The target is a volume per atom of 27.033 Å³ for GaInSe2 (P6_3mc), with a tolerance of 0.030 Å³. The biaxial strain in the (0001) plane is varied, and each setting is calculated with rev-vdW-DF2 in VASP. Only the values -1.5, -1, -0.5 and 0 % can be sampled in the calculations.

The search begins at −0.5 %, which gives 27.228 Å³.

The value so far is too high. We know that stretching a crystal usually gives it more volume. The next run therefore used −1 %. It gave 27.027 Å³.

This result lies close enough to the target of 27.033 Å³. The search stops after two runs.

Between the runs, an interpolation puts the exact value of 27.033 Å³ at about −0.985 %.